Adjustment of biaxial strain in the (100) plane to reach a prescribed density for FeCoNi (I4mm)

The biaxial strain in the (100) plane at which the density of FeCoNi (I4mm) reaches 8.431 g/cm³ within 0.020 g/cm³ is sought. It is determined by PBE calculations with SIESTA 5.4.2. Results can be obtained at -2, -1, 0, +1 and +2 % and at no intermediate or additional settings.

Starting at 0 %, the result is 8.535 g/cm³. It is known that stretching a crystal usually lowers its density. With the current value too high, +1 % was therefore chosen next, and 8.422 g/cm³ was obtained. This result lies within the tolerance of the target value, so no further runs were made.